Which of 11 crystals of space group P3m1 has a density of states near the Fermi level of 0.31 states/eV per atom, within 0.01 states/eV per atom? Candidates are calculated one at a time with PBE in CP2K. The calculations used crystal structures relaxed with rVV10.

Known values of mean atomic mass for each candidate are given in the table.

<table>
<tr><th>candidate</th><th>mean atomic mass (u)</th></tr>
<tr><td>ReWTe2Se2</td><td>130.5</td></tr>
<tr><td>TaSi3Ge2C2</td><td>54.3</td></tr>
<tr><td>Si3Ge2PbC2</td><td>57.6</td></tr>
<tr><td>Al2InBi3</td><td>132.6</td></tr>
<tr><td>Ti2VSe2S4</td><td>48.1</td></tr>
<tr><td>MoSnSe3S</td><td>80.6</td></tr>
<tr><td>Hf2TeS3</td><td>96.8</td></tr>
<tr><td>Re2TeS3</td><td>99.4</td></tr>
<tr><td>NbMoSe3S</td><td>76.3</td></tr>
<tr><td>WSnTe2Se2</td><td>119.3</td></tr>
<tr><td>Ti2MoSe2S4</td><td>53.1</td></tr>
</table>

Earlier results for crystals of space group P3m1 show that those with a higher mean atomic mass mostly have a higher density of states near the Fermi level. This was used to guide the choice.

1. The search begins with TaSi3Ge2C2, which gives 0.37 states/eV per atom.
2. The value exceeds the target. Next is Ti2VSe2S4, whose mean atomic mass is lower, at 48.1 u. The result is 0.31 states/eV per atom.

Since the result agrees with 0.31 states/eV per atom, this crystal is the one that was looked for.